Finding a crystal of the desired ionisation energy among films that contain phosphorus

The search covered 10 films that contain phosphorus, and the aim was an ionisation energy of 5.776 eV, within 0.040 eV. The ionisation energy was obtained for each candidate in turn with LAK in VASP. Before these calculations, the structures had been relaxed with a different method, PBE.

For each candidate, the band gap was available from previous calculations, as the table shows.

<table>
<tr><th>candidate</th><th>crystal structure</th><th>film</th><th>band gap (eV)</th></tr>
<tr><td>Al3As2P(010)</td><td>Imm2</td><td>12.0 Å</td><td>1.693</td></tr>
<tr><td>K4ZnP2(11-20)</td><td>R-3m</td><td>8.5 Å</td><td>0.515</td></tr>
<tr><td>In2PN(11-20)</td><td>P3m1</td><td>7.8 Å</td><td>0.968</td></tr>
<tr><td>GaAlP2(11-20)</td><td>R3m</td><td>7.8 Å</td><td>1.957</td></tr>
<tr><td>GaP(110)</td><td>zinc blende</td><td>11.7 Å</td><td>1.767</td></tr>
<tr><td>BP(11-20)</td><td>wurtzite</td><td>11.2 Å</td><td>1.250</td></tr>
<tr><td>Al5AsP4(11-20)</td><td>R3m</td><td>7.9 Å</td><td>1.932</td></tr>
<tr><td>Al5B5As8P2(11-20)</td><td>–</td><td>9 Å, P at the surface</td><td>0.817</td></tr>
<tr><td>B2PN(11-20)</td><td>R3m</td><td>8.7 Å</td><td>0.780</td></tr>
<tr><td>In3AsP2(100)</td><td>I-4m2</td><td>8.5 Å</td><td>1.551</td></tr>
</table>

In choosing among the candidates, use was made of earlier results for films that contain phosphorus: those with a larger band gap had mostly shown a higher ionisation energy. For B2PN(11-20), the first candidate, the ionisation energy was 5.068 eV. This was too low, so a crystal with a larger band gap was taken next: BP(11-20), whose band gap was 1.250 eV. It gave 5.701 eV. Too low a value led to In3AsP2(100), whose band gap of 1.551 eV was larger. The calculation gave 5.435 eV. Contrary to the rule of thumb, In3AsP2(100) gave a value further from the target. The band gap was thus not the only factor, and the search continued. As the value was below the target, GaP(110) was calculated next, having a larger band gap, 1.767 eV. It gave 5.754 eV. This crystal matched the target, and the search was complete after four runs.